Tuning the exciton binding energy of SiS2 (P2_1/c) by strain along [010] under uniaxial stress

Goal: the strain along [010] under uniaxial stress at which the exciton binding energy of SiS2 (P2_1/c) reaches 0.734 eV, within 0.004 eV. Calculations use HSE06+BSE in VASP. Structures come from an earlier relaxation with HSE06+D3. The available settings are 0, +0.8, +1.6 and +2.4 %. No others can be run.

Run 1, at +0.8 %: 0.707 eV. The value lies below the target. A second run at +2.4 % should show the direction. It gives 0.762 eV.

The last two points on a straight line give about +1.59 % for the target. The run goes to +1.6 %, the nearest option, and gives 0.734 eV. The target was 0.734 eV. This result is within the tolerance. No further runs are needed.

The runs described so far are collected in the table below, first to last.

\begin{tabular}{lr}
\hline
strain (\%) & binding energy of the lowest direct exciton (eV) \\
\hline
0.8 & 0.707 \\
2.4 & 0.762 \\
1.6 & 0.734 \\
\hline
\end{tabular}